To find where the minimum direct gap of Mg2ZnO3 (C2/m) comes to 5.75 eV, within 0.01 eV, we vary the biaxial strain in the (001) plane and calculate each setting with PBE0@PBE in GPAW 26.7.0. The atomic positions and cell shapes are relaxed beforehand with PBEsol. We can compute the crystal only at -3, -2, -1 and 0 %.

A first calculation at 0 % yields 5.71 eV.
The search starts at an extreme setting, and the value there is too low. That leaves only one direction to go. Setting -1 % comes next and yields 5.77 eV.
Between -1 % and 0 %, which are adjacent settings, the result passes through 5.75 eV somewhere, but neither setting lands close enough. -1 % gets nearest, at 5.77 eV. A straight-line estimate places the crossing at about -0.7 %.